### Locating a target ionisation energy within a set of films that contain germanium

To find a crystal among 12 films that contain germanium with an ionisation energy of 8.159 eV (within 0.100 eV), candidates were calculated one after another at the PBE+D3(BJ) level using VASP. Structural relaxation preceded these calculations and was done with PBE.

The band gap of each candidate is known from earlier calculations and is listed in the following table.

| candidate | crystal structure | film | band gap (eV) |
|---|---|---|---|
| Ge3N4(0001) | P6_3/m | 4.7 Å | 0.409 |
| Al8SiGeC4(11-20) | – | 7 Å, Ge at the surface | 0.272 |
| Si2Ge2SnC(010) | Cm | 7.4 Å | 0.301 |
| SrCaGe(001) | Pnma | 18.4 Å | 0.150 |
| Ge5Sn5H4(110) | – | 11 Å, H-capped, H at the surface | 0.329 |
| Ge2N2O(010) | Cmc2_1 | 11.7 Å | 1.633 |
| SiGe2C(11-20) | P3m1 | 7.2 Å | 0.208 |
| Si2GeSn3(010) | Imm2 | 8.6 Å, H-capped | 0.181 |
| GeSnO4(001) | P2/c | 7.6 Å | 0.825 |
| ZnGeP2(110) | I-42d | 5.8 Å | 0.328 |
| Ge2SnPb(11-20) | P3m1 | 8.9 Å | 0.159 |
| GeO2(0001) | P3_221 | 7.7 Å | 2.615 |

For films that contain germanium, earlier results indicate that the ionisation energy is mostly higher where the band gap is larger. We use this to guide the choice.

For the first candidate, Ge3N4(0001), the calculation gives 6.096 eV.

Being too low, this led us to a candidate with a larger band gap, namely Ge2N2O(010) (1.633 eV), for which the calculation gives 6.619 eV.

As the result is too low, GeO2(0001) was taken next because of its larger band gap, 2.615 eV, and it gives 8.217 eV.

This crystal is therefore the one that was looked for, and the search ends after three runs.